### Dependence of the volume per atom of Zn5CdO6 (Cm) on the biaxial strain in the (100) plane

For Zn5CdO6 (Cm), the biaxial strain in the (100) plane is varied until the calculated volume per atom equals 12.58 Å³ within 0.01 Å³. All runs use AM05 in SIESTA. Calculations are available only at the settings 0, +0.8, +1.6 and +2.4 %.

The first run, at 0 %, gives 12.50 Å³. The value so far is too low. Since stretching a crystal usually gives it more volume, the next run used +1.6 %, which gave 12.65 Å³. From the last two runs, a linear estimate puts the target at roughly +0.85 %. At +0.8 %, the nearest setting available, the result is 12.58 Å³. The target is met at +0.8 %, where the calculation gives 12.58 Å³. This took three runs.